Here we search 11 crystals of space group I-4m2 for a volume per atom of 17.2 Å³, allowing 0.5 Å³. The calculations use PBE in VASP and treat one candidate at a time.

For every candidate the mean atomic mass is known in advance, as listed below.

```
candidate,mean atomic mass (u)
AlGa2As3,65
AlGa2P3,43
AlB2P3,24
Al2B3P5,24
AlGa2N3,35
Mg2ZnS3,35
AlGeSbH2,45
Al2GaSb3,81
Ga3SbAs2,80
Zn2SnO3,50
Ga8H,62
```

To choose among the candidates, we use a trend seen in earlier results for crystals of space group I-4m2: those with a higher mean atomic mass mostly show a larger volume per atom. We start the search with AlB2P3 and obtain 14.5 Å³. The result is below the target. We therefore choose a candidate with a higher mean atomic mass, namely AlGa2N3 at 35 u, and obtain 11.4 Å³. For AlGa2N3, the value went the wrong way, contrary to the rule of thumb. The mean atomic mass evidently does not decide everything, and the search goes on. We are below the target, and a crystal with a higher mean atomic mass comes next: Zn2SnO3, at 50 u. Its result is 14.5 Å³. The last two results give a linear estimate. The target should lie at a mean atomic mass of about 63 u. Among those left, Ga8H is closest at 62 u. It yields 17.5 Å³. At 17.5 Å³, Ga8H is close enough to 17.2 Å³, and the search is complete after four runs.